A density of 3.474 g/cm³ is wanted, within 0.200 g/cm³. The candidates are 11 crystals of space group P4/mmm. Each is calculated in turn, with LDA in CP2K.

The candidates are listed below, with their known mean atomic mass.

```
candidate,mean atomic mass (u)
SnPbSe2,121.0
MgPbSeS,85.6
Al2InF9,28.3
GaNi5P,56.3
AlNi6Si,50.9
AlAgO2,41.7
TiPb3O6,76.5
KCu4S3,48.7
Ga2SbP,73.0
MnAl,41.0
In2CoNi,86.8
```

Among crystals of space group P4/mmm, a higher mean atomic mass has mostly been found together with a higher density. The choice of candidates is guided by this. The first candidate is KCu4S3. Its density comes out as 5.010 g/cm³. The result is too high. A lower mean atomic mass is therefore sought. Al2InF9 is chosen (28.3 u), and it gives 3.438 g/cm³. The target of 3.474 g/cm³ is met by this crystal. The search stops here.